To find the pressure at which HfZn2SnO6 (R3) has a band gap of 2.762 eV, within 0.020 eV, a series of PBEsol calculations was run in VASP. Runs can be performed at 0, 4, 8 and 16 GPa, and at no settings in between.

A first calculation at 8 GPa returns 2.851 eV. The value is above the target. Since one run alone does not indicate the direction, a second calculation follows at 16 GPa, yielding 3.018 eV. From the last two runs, a linear estimate puts the target at about 3.7 GPa. The closest setting available is 4 GPa, and there the result is 2.748 eV. This meets the target of 2.762 eV within the tolerance, so the search stops after three runs.